Calculations with rev-vdW-DF2 in VASP 6.6.1 serve to establish the number of layers at which WSe2 (P6_3/mmc) attains a band gap of 1.04 eV, within 0.03 eV. The available runs are restricted to the settings 1, 2, 3 and 5 layers.

The first run, at 2 layers, gives 1.34 eV. This is above the target, and a single run does not show in which direction to move. A second run is therefore made at 1 layer. It gives 1.62 eV.

The direction of the last step was wrong. A run at 3 layers, on the other side, gives 1.16 eV. Moving further in the same direction, to 5 layers, gives 1.05 eV, since the previous step was insufficient. This meets the target within the tolerance, and the search is concluded.

The following table summarises every run in the order in which it was carried out.

| layers | band gap (eV) |
|---|---|
| 2 | 1.34 |
| 1 | 1.62 |
| 3 | 1.16 |
| 5 | 1.05 |